Calculations with MACE-MPA-0+D3(BJ) in MACE were used to determine the pressure for which MgZn2SnO4 (P-42m) reaches a mean nearest-neighbour distance of 2.04 Å, within 0.01 Å. Calculations are available only at 0, 4, 8 and 12 GPa, so the answer is limited to these settings.

We started at 8 GPa, which gives 1.99 Å. Given that pressure usually brings the atoms closer together, a value that is too low points toward 0 GPa, and the run there gave 2.04 Å. This is within the tolerance, which ends the search after two runs.